Selecting from crystals of three elements by lattice thermal conductivity at 300 K

We look for a crystal with a lattice thermal conductivity at 300 K of 61.4 W/(m K) within 2.0 W/(m K) among 13 crystals of three elements. Each candidate gets its own PBEsol calculation in VASP.

The table below lists the transverse speed of sound for each candidate, taken from earlier calculations.

```
candidate,transverse speed of sound (km/s)
Ca2PI (R-3m),2.6
CaMg2P2 (P-3m1),4.3
Cd4SeS3 (P-43m),1.8
AlPSe4 (I-4),1.8
TiSiO4 (I-4m2),4.9
AlGa2N3 (I-4m2),4.6
Zn3CdO4 (Pmm2),2.3
InCuO2 (P6_3/mmc),2.4
Zn3Te2S (P3m1),2.2
Be2TeSe (P-4m2),3.1
Mg3PbSe4 (P-43m),1.0
CsLiSe (P4/nmm),1.7
Al3BAs4 (P-43m),3.5
```

Among crystals of three elements, a higher transverse speed of sound mostly goes with a higher lattice thermal conductivity at 300 K, according to earlier results. This guides our choice of candidates. We start with InCuO2, which gives 25.7 W/(m K). We need a higher transverse speed of sound and take Al3BAs4, with 3.5 km/s. It returns 61.4 W/(m K). With this the target 61.4 W/(m K) is reached, and this crystal is our answer. The search uses two runs.